**Selecting from films with (11-20) faces that contain copper by work function**

Among 11 films with (11-20) faces that contain copper, one with a work function of 4.62 eV, within 0.02 eV, is sought. Candidates are calculated one at a time with PBEsol in VASP. The mean nearest-neighbour distance of each candidate, known from earlier calculations, is listed below.

| candidate | crystal structure | film | mean nearest-neighbour distance (Å) |
|---|---|---|---|
| CuAuSnBi(11-20) | P3m1 | 6.5 Å | 2.667 |
| AlCuAg(11-20) | P3m1 | 7.0 Å | 2.527 |
| CoCuSn2(11-20) | P-3m1 | 4.0 Å | 2.492 |
| CuBi(11-20) | NiAs type | 6.5 Å | 2.654 |
| Cu2SeBr(11-20) | R3m | 7.7 Å | 2.298 |
| Al3Cu2Pt(11-20) | – | 8 Å, Pt at the surface | 2.528 |
| CrCuS2(11-20) | R3m | 3.5 Å | 2.218 |
| NiCu(11-20) | R-3m | 3.7 Å | 2.365 |
| Al3CuPt(11-20) | P3m1 | 6.3 Å | 2.484 |
| Al2NiCuPt(11-20) | P3m1 | 8.1 Å | 2.430 |
| CrCuSe2(11-20) | R3m | 5.5 Å | 2.365 |

Among films with (11-20) faces that contain copper, a larger mean nearest-neighbour distance has mostly come with a smaller work function in earlier results, which guides the selection.

Starting with CuAuSnBi(11-20), the result is 4.49 eV. This result is too low, so a crystal with a smaller mean nearest-neighbour distance is taken next: CuBi(11-20), with a mean nearest-neighbour distance of 2.654 Å. It gives 4.41 eV. The rule of thumb fails for CuBi(11-20), whose result moved away from the target, so more than the mean nearest-neighbour distance is at work. The search goes on. Since the result is too low, AlCuAg(11-20) is taken next, with its smaller mean nearest-neighbour distance of 2.527 Å. It gives 4.25 eV. Against expectation from the mean nearest-neighbour distance, the result for AlCuAg(11-20) lies further from the target. Further candidates follow. Since the result is too low, NiCu(11-20) is taken next, with its smaller mean nearest-neighbour distance of 2.365 Å. It gives 4.62 eV. The result meets the target of 4.62 eV within the tolerance, so this is the crystal sought.